## Choice of biaxial strain in the (0001) plane for a target mean nearest-neighbour distance in CdZnS2 (P3m1)

Task: find the biaxial strain in the (0001) plane that brings the mean nearest-neighbour distance of CdZnS2 (P3m1) to 2.4048 Å (tolerance 0.0020 Å). Method: Stillinger-Weber, program: LAMMPS. Only the following settings are available for calculation: -2.4, -1.2, 0, +1.2 and +2.4 %.

A first calculation at 0 % returns 2.3855 Å. The value so far is too low. Since stretching a crystal usually moves its atoms apart, the next run uses +1.2 %. It gives 2.3941 Å. The linear estimate from the last two runs is about +2.7 %. The next run is at the nearest setting, +2.4 %, and gives 2.4035 Å. This meets the target 2.4048 Å within the tolerance. The search ends, having taken three runs.